**Finding the share of Te replaced by P that gives LaTe (rock salt) a target mean nearest-neighbour distance**

Calculations with LDA in Quantum ESPRESSO 7.5 are used to find out at which share of Te replaced by P the mean nearest-neighbour distance of LaTe (rock salt) equals 3.0743 Å, to within 0.0100 Å. No run can be made at settings other than 0, 25, 50, 75 and 100 %.

A first run is made at 25 %. It gives 3.1264 Å.

That is higher than needed. To find out which way to go, a second run is made at 50 %, with the result 3.0741 Å. This value matches 3.0743 Å within the tolerance, which ends the search.